The task is to pick from 12 crystals that contain iron the one whose maximum lasting d-shell moment comes within 0.060 μB of 2.835 μB. Calculations with PBEsol+DMFT in w2dynamics 1.1.5 on the bands of Quantum ESPRESSO 7.5 are run for one candidate at a time. Before these calculations, the structures were relaxed with PBEsol, a different method. DMFT describes the paramagnet at 600 K.

Earlier calculations give the maximum instantaneous d-shell moment of each candidate, as listed in the table below.

```json
[
  {"candidate": "CsFeSb", "structure": "P4/nmm", "max. instantaneous moment of a d shell (μB)": 2.29},
  {"candidate": "GaFe2AgTe4", "structure": "P1", "max. instantaneous moment of a d shell (μB)": 2.87},
  {"candidate": "Fe3Mo", "structure": "Cu3Au type", "max. instantaneous moment of a d shell (μB)": 1.87},
  {"candidate": "FePt3", "structure": "P4/mmm", "max. instantaneous moment of a d shell (μB)": 3.02},
  {"candidate": "Al3Fe4", "structure": "I4/mmm", "max. instantaneous moment of a d shell (μB)": 2.10},
  {"candidate": "FeNiPt2", "structure": "P2/m", "max. instantaneous moment of a d shell (μB)": 2.90},
  {"candidate": "FeNi2Pd", "structure": "P4/mmm", "max. instantaneous moment of a d shell (μB)": 2.88},
  {"candidate": "FeCoPtMo", "structure": "P4/nmm", "max. instantaneous moment of a d shell (μB)": 2.68},
  {"candidate": "ZnFe2Co4Si", "structure": "P4/mmm", "max. instantaneous moment of a d shell (μB)": 2.74},
  {"candidate": "Al3Fe5", "structure": "Cmmm", "max. instantaneous moment of a d shell (μB)": 2.44},
  {"candidate": "Fe2Ni2Pd5Si", "structure": "P4/mmm", "max. instantaneous moment of a d shell (μB)": 2.91},
  {"candidate": "Mn3Fe3Ge2", "structure": "Pmmn", "max. instantaneous moment of a d shell (μB)": 2.91}
]
```

To guide the choice, we use what earlier results for crystals that contain iron show, namely that a larger maximum instantaneous d-shell moment usually comes with a larger maximum lasting d-shell moment.

First we calculate FeCoPtMo and obtain a maximum lasting d-shell moment of 2.351 μB. We are below the target and therefore move to a larger maximum instantaneous d-shell moment. For Fe2Ni2Pd5Si, at 2.91 μB, we find 2.779 μB. We have therefore found the crystal we were looking for, after two runs in total.